The question addressed here is at which share of In replaced by Al the Poisson's ratio of InP (zinc blende) reaches 0.2916, within 0.0008, and it is answered by PBEsol calculations in VASP. Calculations are available only at 0, 25, 50, 75 and 100 %, so the answer can be given only in terms of these settings.

The first setting tried is 50 %, which gives 0.2867. This value is below the target, and to find out which way to proceed a second run is made at 75 %, which gives 0.2824. A straight line through the last two runs reaches the target at about 22 %. The nearest available setting is 25 %, which gives 0.2892. The last two runs, joined by a straight line, suggest that the target lies at about 7 %. The next run therefore uses 0 %, the nearest setting available, and gives 0.2916. No further calculation is required, as this result already lies within the tolerance.